Among 12 films that contain gold, we look for one whose surface energy lies within 0.1 J/m² of 1.3 J/m². The calculations use LAMMPS at the EAM level, one candidate at a time.

The mean nearest-neighbour distance of each candidate is known from earlier calculations and is listed below.

| candidate | crystal structure | film | mean nearest-neighbour distance (Å) |
|---|---|---|---|
| AgAu2(0001) | CdI2 type | 21.1 Å | 2.84 |
| NiAu3(111) | Cu3Au type | 11.5 Å | 2.72 |
| Co3Au(111) | Cu3Au type | 8.4 Å | 2.55 |
| AgAuPt2(010) | C2/m | 5.6 Å | 2.63 |
| CuAu2Pt3(100) | C2/m | 17.0 Å | 2.67 |
| Ag2Au3(001) | Immm | 7.2 Å | 2.79 |
| TiAu3(100) | I4/mmm | 6.4 Å | 2.82 |
| Mg5Au(10-10) | R32 | 4.6 Å | 2.96 |
| CuAu(100) | Pmmn | 7.0 Å | 2.56 |
| TiAg2Au(110) | P4/mmm | 9.5 Å | 2.81 |
| AuPd(110) | CsCl type | 9.1 Å | 2.69 |
| Ag8Au(100) | I4/mmm | 8.6 Å | 2.82 |

For films that contain gold, earlier calculations indicate that a lower surface energy mostly accompanies a larger mean nearest-neighbour distance. The candidates are ranked accordingly.

The calculation for TiAg2Au(110), the first candidate, yields a surface energy of 0.8 J/m². As the value falls short of the target, a crystal with a smaller mean nearest-neighbour distance is chosen next. This is AgAuPt2(010), at 2.63 Å, and the result is 1.7 J/m². Linear estimate for the mean nearest-neighbour distance at the target: about 2.71 Å. Nearest remaining candidate: NiAu3(111), at 2.72 Å, giving 1.0 J/m². A straight line through the last two results puts the target at a mean nearest-neighbour distance of about 2.68 Å. Of the remaining candidates, AuPd(110) comes closest (2.69 Å), and it gives 1.2 J/m². With this result inside the tolerance, the crystal sought has been found.